**Searching films that contain gallium for a chosen electron affinity**

In this example, the question is which of 13 films that contain gallium has an electron affinity of 4.24 eV, within 0.03 eV. We calculate the electron affinity for one candidate at a time, using LDA in GPAW. As a preparation step, all crystal structures were relaxed with r2SCAN. The table below collects the band gap for all candidates, known from earlier calculations.

| candidate | crystal structure | film | band gap (eV) |
|---|---|---|---|
| AlGa2N3(100) | Cmc2_1 | 14.2 Å | 2.4 |
| GaInAs2(11-20) | P3m1 | 8.3 Å | 1.1 |
| Ga3Sb2P(100) | Imm2 | 8.3 Å | 0.8 |
| AlGa2As3(100) | Imm2 | 8.0 Å | 1.0 |
| Al2GaAs2P(010) | Imm2 | 11.9 Å | 1.1 |
| AlGa2Sb2As(11-20) | P3m1 | 4.2 Å | 1.3 |
| GaAlAs2(100) | Pmn2_1 | 8.0 Å | 1.1 |
| AlGa2B3N6(010) | Cm | 4.3 Å | 0.6 |
| Ga2O3(0001) | R-3c | 11.2 Å | 2.8 |
| AlGa2AsP2(11-20) | P3m1 | 7.9 Å | 1.1 |
| Ga2AsN(11-20) | R3m | 7.2 Å | 0.5 |
| Al3Ga2P5(010) | Cm | 3.9 Å | 2.1 |
| Al2GaAsP2(010) | Imm2 | 9.8 Å | 0.8 |

Since earlier results for films that contain gallium show that a larger band gap mostly comes with a smaller electron affinity, the band gap gives us a hint about where to look.

1. To start, we calculate AlGa2Sb2As(11-20) and obtain 3.98 eV.
2. Because the result is too low, we choose AlGa2B3N6(010), whose band gap of 0.6 eV is smaller. Its result is 4.64 eV.
3. A straight line through the last two results puts the target at a band gap of about 1.0 eV. Among the crystals left, AlGa2As3(100) comes nearest (1.0 eV), and it gives 4.29 eV.
4. The value lies above the target. A crystal with a larger band gap is therefore next: GaInAs2(11-20), whose band gap is 1.1 eV. It gives 4.22 eV.

Here we have found the crystal we wanted, after four runs.